For LiIn2BiSe2 (I-4m2), the share of Se replaced by S is sought at which the lattice parameter a comes to 4.367 Å (within 0.004 Å). Calculations with PBEsol in the unnamed code were used for this. Apart from 0, 25, 50, 75 and 100 %, no settings are accessible to the runs.

Starting at 25 %, the result is 4.418 Å. This is too high, and from one run the direction to go is not known, so a second run is made at 0 %. It gives 4.443 Å. A straight line through the last two runs reaches the target at about 76 %. The nearest available setting is 75 %, which gives 4.374 Å. The change was in the right direction but too small, so the next run was made further on, at 100 %. This gives 4.356 Å. Neither 75 % nor 100 % gives a result within tolerance, although the target of 4.367 Å lies between them and no setting exists in between. The nearer of the two is 75 %, at 4.374 Å. Interpolating linearly, the target would be reached at about 85 %.